### Search among crystals of space group C2/c for a target bulk modulus

Aim: among 9 crystals of space group C2/c, find one with a bulk modulus of 33.0 GPa (tolerance 5.0 GPa). Each candidate is calculated in turn with PBE, using the unnamed code. From previous calculations, the volume per atom of each candidate is as follows.

```
candidate,volume per atom (Å³)
Sr2Ca,50.3
Zr2PtSnS8,23.2
NaLiAg2O2,14.8
ScNbO4,11.3
BaS2,30.0
ScAlGaN3,10.0
ScTaO4,11.3
LaTaO4,14.1
YTaO4,12.5
```

Guide for the search: among crystals of space group C2/c, the volume per atom and the bulk modulus have mostly moved in opposite directions in earlier results, a larger volume per atom going with a lower bulk modulus.

The first crystal calculated is NaLiAg2O2, giving 53.5 GPa. Since the last result is too high, tried Zr2PtSnS8 (a larger volume per atom, 23.2 Å³) and got 34.2 GPa. This is the crystal sought (target 33.0 GPa). Search stopped after two runs.